# Setting the biaxial strain in the (0001) plane to obtain a given Drude plasma energy for La (P6_3/mmc)

To find where the Drude plasma energy of La (P6_3/mmc) equals 4.12 eV within 0.01 eV, we vary the biaxial strain in the (0001) plane and calculate each setting with PBEsol in the unnamed code. We compute this quantity only at -2, -1, 0 and +1 %.

We start at 0 % and obtain 4.03 eV.

Being too low, this result needs a second run to indicate the direction. At -1 %, we obtain 4.12 eV.

This result lies within the tolerance, and the search ends.